# Selection among crystals of three elements by band gap

Among 10 crystals of three elements we look for a crystal whose band gap is 2.76 eV to within 0.10 eV. Each candidate is calculated separately with PBE+D3(BJ)+SOC, using GPAW. The structures used here come from an earlier relaxation with PBE.

The mean atomic mass of each candidate is known beforehand. The values are:

```
candidate,mean atomic mass (u)
AlCuS2 (I-42d),39
In2AsP (P-4m2),84
NaAgCl2 (R-3m),50
GaAlN2 (P3m1),31
GaIn3P4 (P-43m),67
GaAlP2 (R3m),40
GaAuSe2 (P3m1),106
Au8SbAs3 (Amm2),160
AlAuSe2 (P3m1),95
InAuSe2 (P3m1),117
```

For crystals of three elements, earlier results suggest that a higher mean atomic mass usually comes with a smaller band gap, so the choice follows that trend. We start with InAuSe2, which gives 0.00 eV. The last value is too low. Choosing a lower mean atomic mass leads to GaAlN2, with a mean atomic mass of 31 u, which gives 2.77 eV. After two runs, GaAlN2 is found to meet the target with 2.77 eV.